Task: find which of 14 crystals with the wurtzite structure has a lattice parameter c of 7.02 Å, within 0.09 Å. The lattice parameter c is calculated for one candidate at a time with LDA in CP2K 2026.2. Known mean atomic mass for all candidates:

```
candidate  mean atomic mass (u)
InSb                     118.29
CuSe                      71.26
CdTe                     120.00
InN                       64.41
CdO                       64.20
ZnSe                      72.18
AlAs                      50.95
GeSn                      95.67
AlP                       28.98
GeTe                     100.11
SiGe                      50.36
ZnO                       40.69
AlN                       20.49
CdSe                      95.69
```

Earlier results for crystals with the wurtzite structure indicate that those with a higher mean atomic mass mostly have a larger lattice parameter c, and the search uses this.

Run 1: CuSe, giving 6.52 Å. The result lies below the target, so the search moves to a higher mean atomic mass. GeSn, at 95.67 u, gives 6.99 Å. This crystal is the match, found after two runs.